Screening films that contain niobium for a wanted value of the work function

This experiment searches 12 films that contain niobium for a work function of 3.34 eV, allowing 0.06 eV either way. Each candidate is calculated separately with PBEsol, using Quantum ESPRESSO.

The following values of mean nearest-neighbour distance come from earlier calculations on the candidates.

| candidate | crystal structure | film | mean nearest-neighbour distance (Å) |
|---|---|---|---|
| Nb3Zn2(001) | – | 8 Å, Zn at the surface | 2.7799 |
| TiNbC(11-20) | P3m1 | 7.6 Å | 2.0642 |
| Ta2Nb2PN3(10-10) | – | 10 Å, P at the surface | 2.2180 |
| Nb3Au2(001) | I4/mmm | 15.1 Å | 2.8174 |
| NbAl3(100) | I4/mmm | 9.6 Å | 2.6867 |
| TiNbSi4(010) | Amm2 | 7.0 Å | 2.4648 |
| ZrNbC2(11-20) | R-3m | 6.4 Å | 2.1109 |
| TaNbW2(010) | – | 9 Å, Nb at the surface | 2.7166 |
| Ta2NbPN2(10-10) | – | 9 Å, P at the surface | 2.1545 |
| Zr2NbN3(10-10) | P-3m1 | 8.3 Å | 2.1153 |
| NbO(110) | Pm-3m | 9.9 Å | 2.0124 |
| TaNbCN(11-20) | R3m | 4.7 Å | 2.1287 |

The choice of candidates is guided by a trend seen in earlier results for films that contain niobium: where the mean nearest-neighbour distance is larger, the work function is mostly larger as well. We start with ZrNbC2(11-20). Its work function comes out as 3.61 eV. The value is too high. We move to a smaller mean nearest-neighbour distance and take NbO(110) (2.0124 Å), which gives 3.19 eV. The straight line through the two latest results reaches the target at a mean nearest-neighbour distance near 2.0476 Å, so TiNbC(11-20), at 2.0642 Å the nearest remaining choice, is calculated next. It gives 3.34 eV. The result matches the target of 3.34 eV within the tolerance, and this crystal is the one sought. The search ends after three runs.